# A search among crystals of space group I-4m2 for a given effective electron mass

The search covers 16 crystals of space group I-4m2. The goal is an effective electron mass of 0.38 mₑ, within 0.05 mₑ. Each candidate is calculated in turn with PBE in VASP 6.6.1. Earlier calculations provide the band gap of every candidate. The table shows them.

```
candidate   band gap (eV)
Zn4HgS5               1.2
ZrSi2SnO8             2.6
Ga2InAsP2             0.5
Sc2GeS4               0.5
ZnCd2Se3              0.6
Ga2In3P5              0.7
Zn5TeSe2S2            1.0
Al2GaSb3              0.6
Mg2Zn3O5              1.5
Ga2TlP3               0.3
Na2LaLuO4             3.5
ZnCd2Se2S             0.8
Ga5As4P               0.4
ScTaSi2O8             3.6
Zn4BeSe5              1.5
LuYV2O8               2.8
```

Earlier results on crystals of space group I-4m2 give a trend. Where the band gap is larger, the effective electron mass is mostly larger. The choice of candidate follows it.

ScTaSi2O8 goes first and gives 1.82 mₑ. The value is too high. So the next pick is Ga2TlP3, whose band gap is smaller, at 0.3 eV. It gives 0.03 mₑ. The value is too low. So the next pick is Zn5TeSe2S2, whose band gap is larger, at 1.0 eV. It gives 0.11 mₑ. The linear estimate from the last two results is a band gap of about 3.4 eV. Among the remaining candidates, Na2LaLuO4 is nearest, with 3.5 eV. The result is 0.41 mₑ. This is the crystal that was sought. The search ends.